**Search over pressure for a prescribed density of W3MoSe4S4 (Pmm2)**

The question is at which pressure the density of W3MoSe4S4 (Pmm2) equals 7.904 g/cm³, to within 0.020 g/cm³. It is answered by rev-vdW-DF2 calculations carried out in VASP 6.6.1. Runs are available only at the following settings: 0, 0.5, 1 and 2 GPa.

Run 1, at 0.5 GPa: 7.951 g/cm³. The current result is too high. It is known that pressure raises the density. Accordingly, 0 GPa is chosen next. Result: 7.861 g/cm³. Between 0 GPa and 0.5 GPa, two neighbouring settings, the computed value passes through the target of 7.904 g/cm³. Neither run lies within the tolerance, however. The nearest value, 7.861 g/cm³, belongs to 0 GPa. A linear fit through both results reaches the target at about 0.24 GPa.